The question here is at which strain along [0001] under uniaxial stress the band gap of GaAlN2 (R-3m) reaches 2.21 eV, within 0.01 eV. We answer it with PBEsol calculations in VASP. Keep in mind that calculations can be run only at -0.8, 0, +0.8 and +1.6 %, so the answer has to be one of these settings.

We start at 0 % and obtain 2.30 eV. Since the result is too high and the direction is not yet known, a second run follows at -0.8 %, giving 2.33 eV. We reverse direction and run at +0.8 %, which gives 2.21 eV. That is close enough to the target of 2.21 eV, and the search stops after three runs.